The question addressed is which of 8 crystals with the rock-salt structure reaches a minimum direct gap of 2.488 eV, within 0.080 eV. The minimum direct gap is obtained candidate by candidate from PBE calculations in PySCF. Prior to these calculations, all structures were relaxed with r2SCAN. As a basis for the selection, the table lists the previously known mean atomic mass of each candidate.

| candidate | mean atomic mass (u) |
|---|---|
| BaS | 85 |
| BaTe | 132 |
| BaSe | 108 |
| SrTe | 108 |
| CaTe | 84 |
| MgO | 20 |
| CaO | 28 |
| SrS | 60 |

The choice of candidates is guided by earlier results for crystals with the rock-salt structure, in which a higher mean atomic mass mostly accompanies a smaller minimum direct gap.

The first candidate is BaSe, with a calculated minimum direct gap of 2.302 eV. The value is below the target. A lower mean atomic mass is therefore sought, and BaS (85 u) is calculated next, giving 2.425 eV. Accordingly, this is the crystal sought, and the search is concluded.